A target minimum direct gap among crystals that contain tin

Out of 13 crystals that contain tin, one with a minimum direct gap of 4.0 eV is sought, within 0.2 eV. Each candidate is calculated in turn with r2SCAN in VASP. The structures come from an earlier relaxation with PBEsol.

The known mean atomic masses of the candidates are listed below.

\begin{tabular}{lr}
\hline
candidate & mean atomic mass (u) \\
\hline
BaSrZrSnO6 (F-43m) & 53.1 \\
Ti2SnPbO6 (Fm-3m) & 51.8 \\
MgZnSn2O6 (R3) & 42.3 \\
HfTiSn2O6 (I4mm) & 56.0 \\
Na2SiSnCO7 (P2\_1/m) & 26.4 \\
Sr2HfSnO6 (I4/m) & 56.8 \\
SiSnSe4 (C2) & 77.1 \\
Ge3SnS4 (Pm) & 58.1 \\
Ti3SnS8 (P-4) & 43.2 \\
Ti3SnO8 (P3m1) & 32.5 \\
ZnCdSnO4 (Imma) & 51.5 \\
CsRbSnI5Br (Imm2) & 116.8 \\
Si3Ge3Sn2 (Cm) & 67.4 \\
\hline
\end{tabular}

Among crystals that contain tin, a higher mean atomic mass mostly goes with a smaller minimum direct gap, according to earlier results. The search uses this as a guide.

The search starts with Ti3SnS8, which gives 1.7 eV.

Since the value is too low, Na2SiSnCO7 is chosen next for its lower mean atomic mass, 26.4 u. It gives 3.9 eV.

That matches the target of 4.0 eV, so this is the crystal sought. The search stops here.